The question is which of 8 crystals of space group P3m1 that contain nitrogen has a band gap equal to 1.818 eV to within 0.100 eV. Candidates are calculated one after another with G0W0@PBEsol, using VASP 6.6.1. Structural relaxation was performed separately, with PBE. For guidance, the previously known mean atomic mass of each candidate is listed.

```
candidate,mean atomic mass (u)
YScGaN3,40.93
GaInN2,53.14
Al3BN4,18.47
Ga3InN4,47.50
GaInBN3,39.56
AlGa2B3N6,23.57
Ga3AlN4,36.52
Al2GaInN4,36.82
```

Earlier results for crystals of space group P3m1 that contain nitrogen show that those with a higher mean atomic mass mostly have a smaller band gap. This guides the choice of candidates.

1. The search begins with AlGa2B3N6, which gives 4.097 eV.
2. Since the value exceeds the target, the search moves to a higher mean atomic mass. GaInBN3, at 39.56 u, gives 1.598 eV.
3. Joining the last two results by a straight line gives a mean atomic mass of about 38.15 u for the target. The closest candidate left is Al2GaInN4, at 36.82 u, which yields 2.032 eV.

Outcome: no match. Expected range of mean atomic mass, derived from the results so far and the search rule: 36.82 u to 39.56 u. Untried candidates within this range: none. Closest computed value: 2.032 eV, for Al2GaInN4. Runs performed: three runs.